A mean nearest-neighbour distance of 2.4114 Å, to within 0.0300 Å, is the aim of a search among 11 crystals of four elements. Candidates are calculated one at a time with PET-OMat-S in UPET 0.3.1.

The mean atomic mass of each candidate is already known and is listed below.

| candidate | structure | mean atomic mass (u) |
|---|---|---|
| ScGa2In3N6 | Cm | 51 |
| AlGa2BiP4 | Pm | 62 |
| Ga2In2As3P | Pmm2 | 78 |
| Cd2AgAuBi2 | R3m | 158 |
| TiTaNbN3 | P-6m2 | 61 |
| Li2NbVSe6 | P4/m | 63 |
| La3Al2RuO9 | P4/mmm | 48 |
| Ta4Nb4P3C5 | Cm | 78 |
| Al4CoPtRu2 | P4/mmm | 71 |
| Sc2V2CuPt | P4/mmm | 75 |
| Mg2NbAlO6 | R3 | 26 |

It is known from earlier results for crystals of four elements that the mean nearest-neighbour distance is mostly larger when the mean atomic mass is higher. The search is directed accordingly.

1. The search starts with Sc2V2CuPt, giving 2.7443 Å.
2. The value lies above the target. The next candidate, La3Al2RuO9, has a lower mean atomic mass (48 u) and yields 2.0706 Å.
3. Linear estimation from the last two results gives a mean atomic mass of about 62 u. The nearest remaining candidate, AlGa2BiP4 (62 u), is calculated and gives 2.4169 Å.

This crystal is therefore the one sought, and the search is ended.